## Finding a target ionisation energy among films that contain arsenic

We search among 13 films that contain arsenic for one with an ionisation energy of 5.3 eV. A difference of 0.1 eV is allowed. Each candidate is calculated in turn with PBE in CP2K.

The table shows the band gap for each candidate. These values come from earlier calculations.

```
candidate           crystal structure    film  band gap (eV)
ZnSnAsP(11-20)                    R3m   4.1 Å          1.187
BAs(110)                  zinc blende  15.2 Å          0.407
BiAsO4(001)                    I4_1/a   8.9 Å          2.343
K2Sn2SbAs(11-20)                 P3m1   6.5 Å          0.536
MgSnAs2(11-20)                    R3m   4.3 Å          1.308
AlGa2In2As5(11-20)                R3m   4.2 Å          1.636
Ga3As2P(010)                     Imm2  11.8 Å          1.034
Mg2As2O7(110)                    C2/m  15.5 Å          2.928
CuAgAs2Te2(100)                Pmn2_1   6.5 Å          0.687
B6As2PN3(10-10)                  P31m   8.9 Å          0.381
Al4AsP3(11-20)                    R3m   3.9 Å          2.229
Ga5InAs6(010)                      Cm  12.4 Å          0.764
Al2GaAs2P(11-20)                 P3m1   7.9 Å          1.246
```

Earlier results hold a useful hint for films that contain arsenic. Those with a larger band gap tend to have a higher ionisation energy. So the band gap guides the search.

Our first choice is K2Sn2SbAs(11-20). The calculated ionisation energy is 3.4 eV. This lies below the target. So we move to a larger band gap. AlGa2In2As5(11-20) has 1.636 eV and gives 5.3 eV. With this crystal the search is complete.